At which biaxial strain in the (001) plane does Zn5Te4Se (Imm2) reach a volume per atom of 27.479 Å³, within 0.020 Å³? I worked this out with PET-OMat-S+D3(BJ) calculations in UPET. Only 0, +0.75, +1.5 and +2.25 % are available as settings for these runs.

The first run, at 0 %, gave 27.024 Å³.

With the current value too low, and given that stretching a crystal usually gives it more volume, the sensible next step was +1.5 %. It produced 27.316 Å³.

A straight line through the last two runs reaches the target at about +2.34 %. The nearest setting available is +2.25 %, which gave 27.468 Å³.

With that, the target of 27.479 Å³ is met within the tolerance, and the search is done.